We want to find the pressure at which the volume per atom of La2ScFeSe6 (Fm-3m) comes to 22.773 Å³, to within 0.040 Å³, and use PBEsol calculations in VASP for this purpose. We cannot choose the setting freely, because runs are possible only at 0, 1, 2 and 3 GPa.

The first run, at 1 GPa, gives 22.525 Å³.

As pressure lowers the volume per atom, and the present value is too low, the search moves towards 0 GPa. With this setting we obtain 22.794 Å³. This is within the tolerance of the target, so the search ends here.